The question is at which biaxial strain in the (110) plane the effective hole mass of Rb3Ca2Cl7 (I4/mmm) reaches 2.26 mₑ, within 0.01 mₑ. This is answered by calculations with PBEsol in VASP 6.6.1. It should be kept in mind that calculations are possible at -2, -1, 0, +1 and +2 % and at no other settings.

Starting at 0 %, the result is 2.11 mₑ. Because the value lies below the target and the direction is unknown after one run, a run at +1 % followed. It gives 2.18 mₑ.

A straight line through the last two runs reaches the target at about +2.1 %. The nearest available setting is +2 %, which gives 2.26 mₑ. The target of 2.26 mₑ is thus met within tolerance, and the search stops here.

All runs described above are listed below in the order in which they were carried out.

```
strain (%)  hole mass (mₑ)
0                     2.11
1                     2.18
2                     2.26
```